Among 13 point defects in crystals that contain aluminium, one with a maximum gap near the Fermi level of 1.7 eV (tolerance 0.2 eV) is wanted. Candidates are calculated singly with PBEsol in VASP 6.6.1.

The change in volume per atom of each candidate is known from earlier calculations:

```
candidate   crystal structure                      defect  change in volume (%)
Al2Ga6As7P               P3m1  Sn-doped, cell of 48 atoms                  1.52
Al2CdS4                spinel  Bi-doped, cell of 28 atoms                  2.89
AlInCu2O4               P-6m2                     4.17% N                  0.32
Al4As3P                  Amm2  Te-doped, cell of 32 atoms                  1.79
Al3GaB2N6                  Cm  Pb-doped, cell of 36 atoms                  4.09
Al2SiO5                  Pnma   F-doped, cell of 32 atoms                  2.56
YSc3Al2N6                  Cm                     8.33% C                  1.70
Al6SbAs4P                C222                    6.25% Te                  0.78
AlIn3As2P2               Pmm2                    8.33% Hg                 -0.22
GaAlN2                  P-4m2                     12.5% O                  1.15
ScAlO3                    R32                    12.5% Mg                  1.23
AlHO2                    Pnma                      25% Mg                  4.61
AlCuO2               P6_3/mmc  Zn-doped, cell of 32 atoms                  0.90
```

Previous results for point defects in crystals that contain aluminium show change in volume per atom and maximum gap near the Fermi level rising together in most cases, with a larger change in volume per atom usually paired with a larger maximum gap near the Fermi level. This guides the selection. The first candidate is Te-doped Al4As3P, with a maximum gap near the Fermi level of 1.3 eV. Below the target, so the search turns to a larger change in volume per atom. Bi-doped Al2CdS4, at 2.89 %, yields 1.0 eV. This runs against the rule of thumb. The result for Bi-doped Al2CdS4 lies further from the target, so the change in volume per atom does not tell the whole story. Since the value is too low, we choose Pb-doped Al3GaB2N6, whose change in volume per atom is larger at 4.09 %. The result is 1.8 eV. This crystal matches the target of 1.7 eV, and the search ends after three runs.